The volume per atom of AlW2Mo3 (Pm) depends on the biaxial strain in the (100) plane, and the task is to find the setting at which it equals 15.510 Å³ within 0.030 Å³. All calculations use PET-MAD-S 1.6 in UPET 0.3.1. It should be kept in mind that the runs are restricted to the settings -1, 0, +1 and +2 %.

As a starting point, a run at 0 % yields 15.677 Å³. So far the value is too high. Since stretching a crystal usually gives it more volume, the next setting should lie on the side that corrects this, and -1 % was chosen. It gave 15.492 Å³. This is within the tolerance, and the search ends here after two runs. If the results are interpolated, the setting for exactly 15.510 Å³ comes out at roughly -0.90 %.